Sought: a crystal, out of 12 crystals of space group I4_1/amd, whose volume per atom is within 0.700 Å³ of 14.388 Å³. Method: LDA. Program: CP2K. One candidate per run. Candidates and their known mean atomic mass:

\begin{tabular}{lr}
\hline
candidate & mean atomic mass (u) \\
\hline
ZrO2 & 41.1 \\
GeO2 & 34.9 \\
Si & 28.1 \\
CaGa2 & 59.8 \\
ScSbO4 & 38.5 \\
NaBiS2 & 74.0 \\
YScN2 & 40.5 \\
CaSi2 & 32.1 \\
SnO2 & 50.2 \\
SiO2 & 20.0 \\
Sb & 121.8 \\
Bi & 209.0 \\
\hline
\end{tabular}

Among crystals of space group I4_1/amd, a higher mean atomic mass mostly goes with a larger volume per atom, according to earlier results. The choice of the next candidate follows this trend.

The search begins with GeO2, for which the calculated volume per atom is 10.122 Å³. The result is too low. CaGa2, with a higher mean atomic mass of 59.8 u, follows and gives 21.209 Å³. From the last two results, a linear estimate places the target at a mean atomic mass of about 44.5 u. The candidate nearest to this is ZrO2, with a mean atomic mass of 41.1 u. It gives 13.885 Å³. This crystal satisfies the tolerance for the target value 14.388 Å³, which ends the search after three runs.